Suppose we need the mean nearest-neighbour distance of Lu2ScInN4 (I-4m2) to be 2.2692 Å, to within 0.0020 Å. At which biaxial strain in the (110) plane does that happen? Calculations with PBEsol in GPAW can tell us. Keep in mind that runs can only be done at the following settings: -2.25, -1.5, -0.75 and 0 %.

As a first run, we take 0 %. This gives 2.2827 Å. So far the value is too high. Since stretching a crystal usually moves its atoms apart, the next setting should lie on the side this points to, so we try -0.75 %. It gives 2.2703 Å. That is within the tolerance of the target, so the search is finished.